Out of 14 crystals of space group P3m1 that contain carbon, we want the one with an elastic constant C11 of 107.0 GPa, within 20.0 GPa. Calculations use MACE-MPA-0 in MACE and treat one candidate at a time.

Earlier calculations give the volume per atom of each candidate, as listed in the table below.

```
candidate    volume per atom (Å³)
Ge5C7                        11.6
HfTa3Al2C2                   14.9
Ge7Sn2C3                     19.3
Zr3Ta3Al2C4                  14.4
VSi3C4                       10.8
SrZrCO                       19.0
NbGeSnC                      18.5
Si2GeC3                      11.1
HfNbWC3                      11.3
TiVCN                         9.2
TiAl2Mo3C2                   13.3
HfTa3C2O2                    11.6
Ti2Mo2CN3                    10.1
Ta2VMoC2                     12.8
```

Earlier results for crystals of space group P3m1 that contain carbon show that those with a larger volume per atom mostly have a lower elastic constant C11. We use this to decide which candidate to try next. The first candidate is Ge5C7, and its elastic constant C11 comes out as 193.7 GPa. The value exceeds the target. Next is TiAl2Mo3C2, with a larger volume per atom, namely 13.3 Å³. The calculation gives 318.9 GPa. Against the expected trend, TiAl2Mo3C2 takes us further from the target. The volume per atom alone does not decide the outcome, and we go on. With the result above the target, we turned to NbGeSnC, whose volume per atom of 18.5 Å³ is larger, and found 98.2 GPa. So this is the crystal we were looking for.